### Search among crystals of space group P-3m1 for a target volume per atom

Using UPET and PET-OMat-S+D3(BJ), the volume per atom is calculated for candidates from a set of 13 crystals of space group P-3m1, one at a time, until a value within 1.00 Å³ of 13.61 Å³ is found.

The following table gives the mean atomic mass of every candidate, which is available in advance.

| candidate | mean atomic mass (u) |
|---|---|
| BaMg2As2 | 67.16 |
| Cs2TiF6 | 47.52 |
| Cs2V2I3Br3 | 98.81 |
| Mg3Sb2 | 63.29 |
| MgBe2As2 | 38.43 |
| CaMg2Se3 | 54.27 |
| NiO2 | 30.23 |
| LuScAl2O6 | 36.99 |
| ZrSnO4 | 45.66 |
| MgB2I8 | 96.47 |
| Si2SeS3 | 38.55 |
| Sc2SeS2 | 46.60 |
| Gd2O3 | 72.50 |

In earlier results for crystals of space group P-3m1, crystals with a higher mean atomic mass mostly also had a larger volume per atom, and this is used to direct the search. Run 1, LuScAl2O6: 10.82 Å³. Below target. Selecting a higher mean atomic mass: ZrSnO4, mean atomic mass 45.66 u, result 13.85 Å³. The result agrees with the target of 13.61 Å³ within the tolerance. This crystal is therefore the one sought, found after two runs.